## Finding the strain along [100] under uniaxial stress that gives ZrHfSi2O8 (I-4m2) a chosen density

Our goal: tune the strain along [100] under uniaxial stress until the density of ZrHfSi2O8 (I-4m2) comes to 5.725 g/cm³, to within 0.004 g/cm³. Each run is a PET-OMat-S calculation done in UPET. Keep in mind that runs are possible only at -2.4, -1.6, -0.8 and 0 %, and at no other setting.

A first run at 0 % gives 5.668 g/cm³.

The result is too low. It helps to recall that stretching a crystal usually lowers its density. Following that, we try -1.6 %, which gives 5.725 g/cm³. That falls within the tolerance, so we are done.